## Density of BaTiAg2Se4 (I222) as a function of biaxial strain in the (001) plane

At which biaxial strain in the (001) plane does the density of BaTiAg2Se4 (I222) reach 5.78 g/cm³, within 0.01 g/cm³? This is determined by calculations with PBEsol in VASP 6.6.1. No settings other than -2, -1, 0, +1 and +2 % were considered in the calculations.

At +1 %, the first run yields 5.67 g/cm³.

The next run used −1 %, which gave 5.78 g/cm³. This setting was chosen on the side indicated by physics, since stretching a crystal usually lowers its density and the preceding value was too low.

This value lies within the tolerance, so the search was concluded after two runs.